Tuning the biaxial strain in the (001) plane to reach a chosen band gap in Mg3Zn4CdO8 (Pm)

Take Mg3Zn4CdO8 (Pm). We change its biaxial strain in the (001) plane until the band gap is 1.27 eV, within 0.01 eV. The calculations are PBE, done in VASP 6.6.1. There are runs at -1.2, 0, +1.2 and +2.4 %. Those are the only settings we can use.

We start at −1.2 %. The result is 1.42 eV. With the extreme setting yielding an excessive value in the first run, the remaining candidates all lie on a single side. The subsequent calculation at +1.2 % returns 1.34 eV. A linear estimate from the last two points puts the target near +3.3 %. We run at +2.4 %, the closest available setting. That gives 1.27 eV. This meets the target 1.27 eV within the tolerance. No more runs are needed.